## ScInO3 (R3c): reaching a target band gap by varying the biaxial strain in the (10-10) plane

For ScInO3 (R3c), we look for the biaxial strain in the (10-10) plane that brings the band gap to 2.95 eV, allowing a tolerance of 0.01 eV. Each run is a PBE calculation in SIESTA. The crystal structures were not relaxed with the same method. That step had already been done with PBEsol. We are restricted here to a fixed set of settings, namely -1.5, -0.75, 0, +0.75 and +1.5 %.

We begin at 0 %, which gives 2.88 eV. That lies below the target. To see which direction helps, we add a run at -0.75 %, and obtain 2.92 eV. By a linear estimate through the last two runs, the target lies near -1.31 %. The run at -1.5 %, the nearest available setting, gives 2.95 eV. The result is within the tolerance of the target value, so no further runs are needed. In total the search took three runs.